The question is at which biaxial strain in the (110) plane the minimum direct gap of BN (zinc blende) reaches 8.19 eV, within 0.04 eV. We answer it with PBEsol calculations in Quantum ESPRESSO 7.5. Only the settings 0, +1, +2 and +3 % can be used here, so any value in between has to be judged from these runs.

Run 1 is at 0 % and yields 8.80 eV. Starting from an extreme setting, the first result was too high. Settings on that side are exhausted by definition, so we move inward to +1 %. The result there is 8.49 eV. From a linear estimate through the last two points, the target should be reached at roughly +2.0 %. Running at the nearest setting, +2 %, gives 8.20 eV. That result is close enough to the target, and the search ends.